**Solving for the biaxial strain in the (001) plane at which Ba2SrPbO (P4/mmm) reaches a target volume per atom**

Task: find the biaxial strain in the (001) plane that brings the volume per atom of Ba2SrPbO (P4/mmm) to 33.218 Å³. The result may deviate by 0.070 Å³. We compute with PBE in VASP. We can run the calculation at 0, +1.2, +2.4 and +3.6 %, and at no other setting.

The search begins at 0 %. This gives 32.332 Å³. The value so far is too low. We know that stretching a crystal usually gives it more volume. The next setting is therefore +2.4 %. It gives 33.249 Å³. This is within the tolerance. The search ends.